# Tuning the mean nearest-neighbour distance of LuS (rock salt) through the biaxial strain in the (110) plane

I wanted to find the biaxial strain in the (110) plane at which LuS (rock salt) has a mean nearest-neighbour distance of 2.6013 Å (tolerance 0.0040 Å), so I ran VASP with PBEsol at several settings. The settings available to me are -3, -2, -1 and 0 %, and nothing in between.

I started at 0 % and got 2.6537 Å. The value so far was too high. Since stretching a crystal usually moves its atoms apart, I knew which side to go to, and the next run at -2 % gave 2.6006 Å.

That falls within the tolerance, so I did not need further runs. It took two runs in all. From an interpolation between the runs, I'd put the point of exactly 2.6013 Å at roughly -1.97 %.